The strain along [11-20] under uniaxial stress at which the density of TiReGe (P-62m) reaches 11.090 g/cm³ within 0.006 g/cm³ is sought. It is determined by PBE calculations with VASP 6.6.1. Only -1, 0, +1 and +2 % are supported as settings for new runs.

At +2 %, a value of 11.053 g/cm³ is obtained. It is known that stretching a crystal usually lowers its density. With the current value too low, 0 % was therefore chosen next, and 11.130 g/cm³ was obtained.

Linear estimation from the last two runs gives about +1.0 %. The run is made at +1 %, the closest available, with the result 11.092 g/cm³. With this, 11.090 g/cm³ is matched within the tolerance after three runs, and the search is closed.